Looking through crystals that contain magnesium for a wanted band gap

Using r2SCAN in GPAW, calculate the band gap of 9 crystals that contain magnesium one by one until one comes to 1.3 eV within 0.1 eV.

The table gives the mean atomic mass of every candidate, already known before the search.

```
candidate           mean atomic mass (u)
MgZnO2 (Pmm2)                         30
MgO (CsCl type)                       20
MgZnSiO4 (Cm)                         26
MgSnS3 (Cm)                           48
Mg4SiSnO8 (F-43m)                     27
MgCd2HgTe2S2 (Cm)                     96
Mg3Zn2Pb3S8 (C2/m)                    68
Mg3Zn3Cd2O8 (Cm)                      39
Mg2ZnCd3Te6 (C222)                   101
```

For crystals that contain magnesium, a higher mean atomic mass has mostly gone with a smaller band gap in earlier results. This guides the choice here. Started with MgZnSiO4. Its band gap comes out at 3.1 eV. Result above target. Next candidate Mg3Zn2Pb3S8, whose mean atomic mass of 68 u is higher. It gives 1.3 eV. This is the crystal sought (target 1.3 eV). Search stopped after two runs.